We look among 12 crystals that contain sulfur for one with a volume per atom of 19.6 Å³, within 0.3 Å³. The volume per atom is calculated for one candidate at a time, with HSE06+D3(BJ) in the unnamed code. Below, each candidate appears with its known mean atomic mass.

```
candidate	mean atomic mass (u)
Nb2SO3 (Pm)	44.31
ZrS3 (P2_1/m)	46.85
SnS2 (R-3m)	60.94
Ga4SeS3 (Cm)	56.76
SeC2S2N2 (Pnma)	27.88
Ga2SeS (Cm)	62.62
H2C6S2I2O (P-1)	31.38
NiS2 (P6_3mc)	40.94
SiS2 (P4_2/nmc)	30.74
SiS2 (CdI2 type)	30.74
H3C4S (P2_1/c)	10.39
H2SeC6S2I2 (P-1)	36.23
```

For crystals that contain sulfur, mean atomic mass and volume per atom mostly rise together in earlier results. A higher mean atomic mass therefore suggests a larger volume per atom. We start with H2C6S2I2O. It gives 16.6 Å³. Since this is too low, a crystal with a higher mean atomic mass is taken next: Nb2SO3, with a mean atomic mass of 44.31 u, which gives 14.1 Å³. The value for Nb2SO3 moved away from the target. Thus mean atomic mass is not the only factor. We go on. Since the value is too low, we try Ga2SeS. Its mean atomic mass of 62.62 u is higher. The result is 22.2 Å³. Linear estimate: a mean atomic mass of about 56.74 u. Nearest remaining candidate: Ga4SeS3, at 56.76 u. Result: 21.5 Å³. This is too high, so a crystal with a lower mean atomic mass is next: ZrS3, with 46.85 u. It gives 19.8 Å³. The tolerance is met. The search is complete after five runs.